Among 13 crystals that contain germanium, we look for one with a formation energy of -1.6983 eV/atom, within 0.0800 eV/atom. The formation energy is calculated with PBE in CP2K for one candidate after another. For each candidate, the table lists the volume per atom from earlier calculations.

| candidate | structure | volume per atom (Å³) |
|---|---|---|
| NiIr3Si2Ge2 | Fmm2 | 14.162 |
| Ge3SnO8 | Pmmm | 10.637 |
| SiGe3O8 | Cmmm | 9.432 |
| TiNbSiGe | Pmm2 | 16.140 |
| HfTa2NbCo6Ge2 | P3m1 | 13.422 |
| Nb2MoSi5Ge | Cm | 14.768 |
| Ge3C | P2_1/m | 18.286 |
| Ge7C | P-43m | 20.800 |
| WSi2GeO8 | C2/m | 9.647 |
| Mo2Si3Ge | P4mm | 14.121 |
| Si2GeSn | R3m | 24.931 |
| MgZnGe2O6 | Cm | 11.573 |
| Hf3Ge3N8 | Pm | 14.711 |

A useful guide comes from earlier results for crystals that contain germanium. Those with a larger volume per atom mostly have a higher formation energy, so we pick candidates with this in mind.

Starting with Nb2MoSi5Ge, we obtain -0.3912 eV/atom.

The value lies above the target. Moving to a smaller volume per atom, we calculate SiGe3O8, whose volume per atom is 9.432 Å³, and get -1.7379 eV/atom.

This is the crystal we were looking for, and the search ends here after two runs.